Which biaxial strain in its plane brings the density of states near the Fermi level of NbSeS (single layer) to 0.880 states/eV per atom, within 0.007 states/eV per atom, was established by successive r2SCAN calculations with GPAW. The atomic positions and cell shapes had been optimized beforehand with PBEsol. Only the settings -3, -1.5, 0, +1.5 and +3 % can be examined, as the runs are restricted to these values.

Starting at +1.5 %, the calculation gives 0.918 states/eV per atom.

Since the value exceeds the target and one run gives no indication of direction, the next calculation is placed at +3 %, yielding 0.969 states/eV per atom.

From the last two runs, a linear estimate puts the target at roughly +0.4 %. The closest setting that can be used is 0 %, where the value is 0.876 states/eV per atom.

This is close enough to the target of 0.880 states/eV per atom, and the search ended after three runs.